Finding the pressure that gives AlInSbAs (R3m) its desired mean nearest-neighbour distance

At which pressure does the mean nearest-neighbour distance of AlInSbAs (R3m) reach 2.574 Å, within 0.001 Å? Calculations with PBE in GPAW 26.7.0 are used to answer this question. Within this study, a crystal can be computed at 0, 0.5, 1 and 2 GPa only.

A first calculation at 0 GPa yields 2.582 Å.

It is well established that pressure usually brings the atoms closer together. As the current result was too high, the setting 1 GPa was the sensible next choice, and it returned 2.566 Å.

A linear estimate from the two most recent results points to roughly 0.50 GPa. The closest setting that can be used is 0.5 GPa, and it yields 2.574 Å.

The value is acceptably close to 2.574 Å, and no further runs are required.